# Search for the pressure that yields a target lattice parameter c in TaSi (P6_3/mmc)

The pressure at which the lattice parameter c of TaSi (P6_3/mmc) reaches 4.989 Å, within 0.002 Å, is determined from MACE-MPA-0 calculations performed with MACE 0.3.16. The search was confined to the discrete settings 0, 1.5, 3 and 4.5 GPa.

An initial run at 0 GPa yields 5.003 Å.

Because pressure usually shortens the lattice parameters and the current value was too high, 3 GPa was chosen for the next run, giving 4.977 Å.

From a straight line through the two most recent results, the target is expected at about 1.6 GPa. At 1.5 GPa, the nearest available setting, 4.990 Å is obtained.

The result falls within the tolerance, and the search was terminated at this point.